## A target volume per atom among crystals of space group C2/m

Among 11 crystals of space group C2/m, we search for one whose volume per atom is 13.85 Å³ within 0.60 Å³. The candidates are calculated one by one with PET-OMat-S, using UPET 0.3.1.

We start from the known mean atomic mass of each candidate, listed here.

```
candidate     mean atomic mass (u)
CrNiB8                       19.72
Ni2AsP                       55.82
MnFeB8                       19.73
HfTi                        113.18
CaMnO2                       31.75
RhRu                        101.99
KPS3                         33.25
ZrTa2N3                      82.52
SiGe3                        61.49
LaYSc8Ga2N12                 37.29
TiSi3O8                      21.68
```

In crystals of space group C2/m, as earlier results show, the volume per atom is mostly larger when the mean atomic mass is higher. This served as our guide in the search. First we calculate TiSi3O8 and obtain 8.68 Å³. Too low, so we move to a higher mean atomic mass. The candidate Ni2AsP has 55.82 u and gives 13.44 Å³. This crystal therefore meets the requirement, which completes the search after two runs.